The question here concerns Ba3ZrSn2O9 (P4/mmm): for what pressure is its volume per atom equal to 14.65 Å³, within 0.04 Å³? I address it with PET-OMat-S, as implemented in UPET. The available data are limited to the settings 0, 2, 4, 6 and 8 GPa.

The run at 0 GPa, with which I began, gives 14.87 Å³.

The value so far is too high. Since pressure lowers the volume per atom, I move to 2 GPa, which gives 14.66 Å³.

This lies within the tolerance of the target, so I end the search here, after two runs.